## Which of the crystals that contain oxygen has the band gap we want

I looked for a crystal with a band gap of 5.2 eV, within 0.2 eV, among 10 crystals that contain oxygen, working through them one at a time with LDA in GPAW 26.7.0. For the structures, I took the ones previously relaxed with PBEsol.

Below is a table of the candidates with their mean atomic mass, known in advance.

| candidate | structure | mean atomic mass (u) |
|---|---|---|
| SiO2 | Cmce | 20 |
| RbYSO | Pmm2 | 56 |
| Sr2TiBiO6 | P4/mmm | 53 |
| ScGaO3 | R-3 | 33 |
| NbAsO4 | Pna2_1 | 39 |
| Mg5CdO6 | R3 | 27 |
| CsRbW4O12 | F-43m | 64 |
| AuBiTe2O8 | P2 | 66 |
| LiGaO2 | Pna2_1 | 27 |
| BaSO3 | Pnma | 43 |

Earlier results for crystals that contain oxygen show that those with a higher mean atomic mass mostly have a smaller band gap, and I used this to guide the choice.

The search began with CsRbW4O12, at 0.0 eV. Since the result was below the target, I moved to SiO2, with a lower mean atomic mass of 20 u, and got 5.3 eV. That matches 5.2 eV, so this crystal is the one the search was after.